The question is which of 12 crystals that contain scandium has a volume per atom of 10.3 Å³, within 0.6 Å³. The volume per atom is calculated with MACE-MPA-0 in MACE, one candidate at a time.

The candidates are listed below together with their known mean atomic masses.

| candidate | mean atomic mass (u) |
|---|---|
| BaSc2HfO6 (P4/mmm) | 50.17 |
| La2Sc8AlInN12 (C2/m) | 39.47 |
| Sc2In (P6_3/mmc) | 68.24 |
| Sc2Sn2O7 (Fd-3m) | 39.94 |
| ScZr3GaIn (P3m1) | 83.86 |
| ScVB4 (Pmmm) | 23.19 |
| Y2ScIn2N5 (Immm) | 52.24 |
| Sc2GaInSe6 (P-6m2) | 74.83 |
| LaScCO (R3m) | 52.97 |
| BaScSiGe (Amm2) | 70.75 |
| Sc2MoN2O2 (P-6m2) | 35.12 |
| Sc2AlGa3N6 (P3m1) | 34.18 |

In earlier results for crystals that contain scandium, the mean atomic mass and the volume per atom mostly rise together, and this relation guided which candidate came next. Starting with Sc2Sn2O7, the calculation gives a volume per atom of 12.1 Å³. The value being too high, the search turns to Sc2AlGa3N6, which has a lower mean atomic mass (34.18 u). Its calculated value is 10.1 Å³. Its result meets the target of 10.3 Å³ within the tolerance, which identifies it as the crystal sought.